### Finding the right strain along [100] under uniaxial stress for a chosen density in La2ScAlO6 (I4/m)

Our target is a density of 6.279 g/cm³ for La2ScAlO6 (I4/m), within 0.006 g/cm³, and the setting to vary is the strain along [100] under uniaxial stress. Each run is a PBEsol calculation in VASP. Any answer has to come from a short list, since runs are available at -2, -1, 0, +1 and +2 % and nowhere in between.

The opening run is made at 0 % and returns 6.246 g/cm³.
Because stretching a crystal usually lowers its density, a value that is too low points towards -1 %. Running that setting yields 6.277 g/cm³.
Close enough to the target of 6.279 g/cm³, that result ends the search.